Crystals of space group R-3m: locating a crystal with a chosen mean nearest-neighbour distance

This search covers 13 crystals of space group R-3m. We seek a mean nearest-neighbour distance of 2.227 Å within 0.040 Å. Each candidate is calculated in turn with PET-OMat-S in UPET.

The mean atomic mass is known for every candidate. It is listed below.

```json
[
  {"candidate": "HfVH4", "mean atomic mass (u)": 38.9},
  {"candidate": "CrFeCu4Ge2", "mean atomic mass (u)": 63.4},
  {"candidate": "PdRh", "mean atomic mass (u)": 104.7},
  {"candidate": "HgPb3S4", "mean atomic mass (u)": 118.8},
  {"candidate": "SnPb", "mean atomic mass (u)": 163.0},
  {"candidate": "Ag2PSe", "mean atomic mass (u)": 81.4},
  {"candidate": "Fe3Sn2", "mean atomic mass (u)": 81.0},
  {"candidate": "Cs2ZrZn3F12", "mean atomic mass (u)": 43.4},
  {"candidate": "Ti2C", "mean atomic mass (u)": 35.9},
  {"candidate": "Mg3ZnO4", "mean atomic mass (u)": 25.3},
  {"candidate": "TaNbC2", "mean atomic mass (u)": 74.5},
  {"candidate": "Bi2SbCl", "mean atomic mass (u)": 143.8},
  {"candidate": "CoAg2O2", "mean atomic mass (u)": 61.3}
]
```

In earlier results for crystals of space group R-3m, a larger mean nearest-neighbour distance mostly comes with a higher mean atomic mass. Candidates are chosen with this in mind.

For Mg3ZnO4, the first candidate, the mean nearest-neighbour distance is 2.131 Å. Since the value is too low, we try Ti2C. Its mean atomic mass of 35.9 u is higher. The result is 2.114 Å. Ti2C breaks the rule of thumb. Its result lies further from the target. Other factors besides mean atomic mass matter. The search continues. Since the value is too low, we try HfVH4. Its mean atomic mass of 38.9 u is higher. The result is 1.881 Å. The value for HfVH4 moved away from the target. Thus mean atomic mass is not the only factor. We go on. Since the value is too low, we try TaNbC2. Its mean atomic mass of 74.5 u is higher. The result is 2.237 Å. It meets the target within the tolerance. The search ends after four runs.